The aim here is to find the strain along [111] under uniaxial stress at which the density of AlCo (CsCl type) reaches 6.05 g/cm³ within 0.01 g/cm³, using SevenNet-0 calculations in SevenNet 0.13.0. Runs are available at 0, +1.5, +3 and +4.5 % and at no other settings, which means the setting in question can only be one of these.

A first calculation at 0 % yields 6.13 g/cm³. It is known that stretching a crystal usually lowers its density. With the current value too high, this pointed the search toward +1.5 %, and the run there gave 6.09 g/cm³. A linear estimate from the last two results places the target near +3.0 %. The closest setting available is +3 %, where the value is 6.05 g/cm³. This lies within the tolerance, so the search ends here after three runs.

The table below lists every run described above, in the order in which it was carried out.

```
strain (%)	density (g/cm³)
0	6.13
1.5	6.09
3	6.05
```